Search among crystals that contain hydrogen for a wanted minimum direct gap

Calculations with PBEsol+D3(BJ) in GPAW 26.7.0 were run one candidate at a time to find which of 8 crystals that contain hydrogen had a minimum direct gap of 2.21 eV, within 0.10 eV. The calculations started from crystal structures that had been relaxed with HSE06+D3.

The table below gives the mean atomic mass of every candidate, which was known beforehand.

| candidate | mean atomic mass (u) |
|---|---|
| H2C7S6 (P-1) | 19 |
| ZnH14C14N2Cl2O (P-1) | 11 |
| ZnH6C2 (P2_1/c) | 11 |
| HgH14C14N2Cl2O (P-1) | 15 |
| CdH14C14N2Cl2O (P-1) | 12 |
| H3C4S (P2_1/c) | 10 |
| Te6H2C7 (P-1) | 57 |
| SnH9C3Cl (P2_1/m) | 14 |

Earlier results for crystals that contain hydrogen showed that those with a higher mean atomic mass mostly had a smaller minimum direct gap, and this guided the choice of candidates.

The search began with H2C7S6. Its minimum direct gap was calculated as 1.21 eV. With the result too low, we chose H3C4S, whose mean atomic mass of 10 u was lower. Its calculation gave 2.79 eV. That was too high, so a crystal with a higher mean atomic mass came next: HgH14C14N2Cl2O, whose mean atomic mass was 15 u. It gave 2.17 eV. This was the crystal we had been looking for, and the search ended there.